In this part we want to find which of 10 crystals that contain tungsten has a volume per atom of 15.0 Å³, within 0.2 Å³. The volume per atom is calculated for one candidate at a time with r2SCAN in the unnamed code.

We already have the mean atomic mass for all candidates. It is given in the following table.

| candidate | mean atomic mass (u) |
|---|---|
| Ti2RuWO8 (Cm) | 42 |
| WMo7N8 (P-6m2) | 60 |
| WMo2 (P4/mmm) | 125 |
| TaW3 (Cmmm) | 183 |
| WMo2Si6 (C222) | 60 |
| AlNi2W (Heusler) | 82 |
| TaWMoN3 (R3) | 84 |
| TiIrRuW (P4mm) | 131 |
| W3Si (P4_2/nbc) | 145 |
| VWCS (R3m) | 70 |

Earlier results for crystals that contain tungsten show that those with a higher mean atomic mass mostly have a larger volume per atom. We used this to guide which candidate to try. First we calculated Ti2RuWO8: 12.1 Å³. The result is too low. TaWMoN3, with a mean atomic mass of 84 u, is a candidate with a higher mean atomic mass, and it gives 10.3 Å³. Against our rule of thumb, TaWMoN3 ends up further from the target. This shows that the mean atomic mass is not the only thing that counts, so we continued the search. Being below the target, this points to a crystal with a higher mean atomic mass, and TaW3, at 183 u, yields 16.3 Å³. This is too high, so next we tried a crystal with a lower mean atomic mass: W3Si, whose mean atomic mass is 145 u. It gives 14.9 Å³. This crystal fits the target of 15.0 Å³, and the search ends after four runs.